Searching among films with (110) faces for a given ionisation energy

Which of 8 films with (110) faces has an ionisation energy of 6.12 eV, within 0.10 eV? We calculate the ionisation energy for one candidate at a time, using PBEsol in the unnamed code. For every candidate, the band gap is already known from earlier calculations. Here they are.

| candidate | crystal structure | film | band gap (eV) |
|---|---|---|---|
| ThGeO4(110) | I4_1/amd | 12.8 Å | 3.46 |
| BaSrF4(110) | – | 8 Å, Ba at the surface | 5.52 |
| CuI(110) | zinc blende | 6.3 Å | 0.84 |
| Ca3CdO4(110) | P4/mmm | 9.5 Å | 1.91 |
| ZrTiO4(110) | C2/m | 7.4 Å | 3.29 |
| C(110) | diamond | 13.8 Å, H-capped | 2.03 |
| ZnCN2(110) | I-42d | 15.5 Å | 3.05 |
| GePbSe2(110) | – | 9 Å, Ge at the surface | 0.58 |

Earlier results for films with (110) faces show that those with a larger band gap mostly have a higher ionisation energy. We use this to guide the choice.

1. We start the search with BaSrF4(110) and obtain 6.23 eV.
2. The value is above the target. We therefore choose ThGeO4(110), which has a smaller band gap of 3.46 eV, and obtain 7.09 eV.
3. This is a setback. ThGeO4(110) lands further from the target, contrary to the rule of thumb, which shows that the band gap is not the only factor. We keep searching. We are above the target, so the next crystal should have a smaller band gap. C(110) fits, with 2.03 eV, and gives 2.99 eV.
4. The last two results define a straight line. It reaches the target at a band gap of roughly 3.12 eV, so we take ZnCN2(110), with 3.05 eV. The result is 6.14 eV.

ZnCN2(110) gives 6.14 eV, and the target is met. In all, four runs were needed.